Below, the biaxial strain in its plane is varied for WMoS4 (single layer) until its mean nearest-neighbour distance lies within 0.0007 Å of 2.4254 Å. The calculations were done in tblite with GFN1-xTB. Results can be looked up for the settings -0.5, 0, +0.5 and +1 %, but not for any intermediate setting.

The first run, at 0 %, gives 2.4236 Å. The value so far is too low. Since stretching a crystal usually moves its atoms apart, the next run moves to +0.5 %, which gives 2.4269 Å. The closest result is 2.4269 Å, obtained with +0.5 %. That setting and its neighbour form the pair 0 % and +0.5 %, whose results bracket 2.4254 Å without either falling within the tolerance. A straight line between them meets the target at approximately +0.27 %.